# Screening films with (111) faces that contain silver by work function

Which of 15 films with (111) faces that contain silver has a work function of 4.68 eV, to within 0.04 eV? We calculate the work function one candidate at a time with PBE in VASP.

For each candidate the mean nearest-neighbour distance is already known from earlier calculations:

| candidate | crystal structure | film | mean nearest-neighbour distance (Å) |
|---|---|---|---|
| Al3Ag(111) | Cu3Au type | 9.4 Å | 2.857 |
| Li3In2Ag3(111) | – | 10 Å, Li at the surface | 2.860 |
| Fe4Ag(111) | – | 8 Å, Ag at the surface | 2.454 |
| Cd3Ag3Au2(111) | – | 10 Å, Cd at the surface | 2.929 |
| Ag2Sn(111) | – | 8 Å, Ag at the surface | 2.966 |
| Ni3Ag2(111) | – | 10 Å, Ag at the surface | 2.478 |
| Co3Ag(111) | Cu3Au type | 8.5 Å | 2.471 |
| Ag(111) | fcc | 19.2 Å | 2.916 |
| NiAg3(111) | Cu3Au type | 4.6 Å | 2.663 |
| Ag3Pd(111) | Cu3Au type | 4.7 Å | 2.792 |
| AgAuBi(111) | – | 8 Å, Ag at the surface | 2.921 |
| Cd2AgAu(111) | – | 7 Å, Cd at the surface | 2.927 |
| In2Cd3Ag3(111) | – | 10 Å, Cd at the surface | 2.986 |
| Ag3Au(111) | – | 7 Å, Ag at the surface | 2.920 |
| AgSn(111) | – | 10 Å, Sn at the surface | 2.934 |

Earlier work on films with (111) faces that contain silver shows that their work functions mostly fall as their mean nearest-neighbour distances grow, so the mean nearest-neighbour distance of a candidate is a fair guide to its work function.

1. Our first choice is In2Cd3Ag3(111), with a result of 3.92 eV.
2. This is too low, so we go to a crystal with a smaller mean nearest-neighbour distance: NiAg3(111), whose mean nearest-neighbour distance is 2.663 Å. It gives 4.69 eV.

This is the crystal we were after, which ends the search after two runs.